**Search over share of Si replaced by Ge for a target mean nearest-neighbour distance of Li2Si2O5 (Ccc2)**

Target: a mean nearest-neighbour distance of 1.700 Å for Li2Si2O5 (Ccc2), within 0.005 Å. Parameter: share of Si replaced by Ge. Method: LDA in VASP. Calculations are available only at the following settings: 0, 25, 50, 75 and 100 %.

A first calculation at 25 % yields 1.685 Å. The result falls short of the target. A second run at 0 %, needed to establish the direction, yields 1.672 Å.

A straight line through the last two points meets the target at about 54 %, so the next run is at 50 %, the nearest available setting. It gives 1.699 Å. The deviation from the target is within the tolerance, which ends the search.